# Data on Hf3AlN (Cmcm): share of Hf replaced by Zr and the resulting lattice parameter c

The aim is to find the share of Hf replaced by Zr at which the lattice parameter c of Hf3AlN (Cmcm) reaches 8.9669 Å, to within 0.0050 Å. The lattice parameter c is calculated with HSE06 in the unnamed plane-wave code. Calculations are available only at the following settings: 0, 33.3, 66.7, 83.3 and 100 %.

At 83.3 %, the first run yields 8.9338 Å.

Too low so far. To find out which way to move, a second run is made at 66.7 %, and it yields 8.8997 Å.

The last two runs, joined by a straight line, point to about 99 %. The nearest setting that can be used is 100 %, giving 8.9681 Å.

This is within the tolerance, and the search ends after three runs.